## Which share of O replaced by S gives CdO (rock salt) the wanted lattice parameter a

I looked for the share of O replaced by S that gives CdO (rock salt) a lattice parameter a of 5.08 Å, allowing 0.04 Å either way. The calculations use PBEsol in VASP 6.6.1. The available runs cover 0, 25, 50, 75 and 100 % and nothing in between.

Starting at 100 %, I obtain 5.41 Å.
My first run used a setting at one end of the available range, and the value came out too high. That left only the settings on one side. I ran 75 % next, and it gave 5.26 Å.
The linear estimate from the last two points is 45 %. I take 50 % as the nearest available setting. It gives 5.10 Å.
This lies close enough to the target of 5.08 Å, and I stopped after three runs.

Below is the full set of runs mentioned above, from first to last.

| share replaced (%) | a (Å) |
|---|---|
| 100 | 5.41 |
| 75 | 5.26 |
| 50 | 5.10 |